At which share of As replaced by P does the lattice parameter a of GaAs (zinc blende) reach 5.442 Å, within 0.010 Å? Calculations with PET-OMAD-S in UPET answer this. Runs could be performed at 0, 25, 50, 75 and 100 % and at no other settings.

A first calculation at 25 % gives 5.606 Å.
A second run at 75 % is needed, because the value is too high and one run does not reveal which way to move. It gives 5.494 Å.
The last two runs, joined by a straight line, point to about 98 %. The closest available setting, 100 %, gives 5.438 Å.
That result is within the tolerance, and no further runs were needed.